This section identifies which of 12 crystals that contain aluminium reaches a minimum direct gap of 1.184 eV to within 0.100 eV. Each candidate is calculated in turn with PBE in Elk. The calculations start from structures previously relaxed with PBEsol. The mean atomic mass, known beforehand for all candidates, is given in the table below.

```
candidate,structure,mean atomic mass (u)
AlP,wurtzite,29.0
ScAl3N4,Pm-3m,22.7
ScAlP2,P3m1,33.5
GaAlAs2,P3m1,61.6
AlInO3,R-3c,38.0
AlIn2Sb3,I-4m2,103.7
AlN,zinc blende,20.5
GaAlN2,P3m1,31.2
BaAlGeH,P3m1,59.5
YAlN2,P4/mmm,36.0
AlN,rock salt,20.5
GaAlP2,P3m1,39.7
```

Among crystals that contain aluminium, a higher mean atomic mass mostly goes with a smaller minimum direct gap, according to earlier results. The search uses this trend. ScAlP2 is calculated first and gives a minimum direct gap of 1.794 eV. Being above the target, the result calls for a higher mean atomic mass. The next candidate, GaAlP2 at 39.7 u, gives 1.642 eV. A straight line through the two most recent results meets the target at a mean atomic mass near 58.4 u. The nearest remaining candidate, BaAlGeH with 59.5 u, gives 1.198 eV. This matches the target of 1.184 eV, so the search ends with this crystal.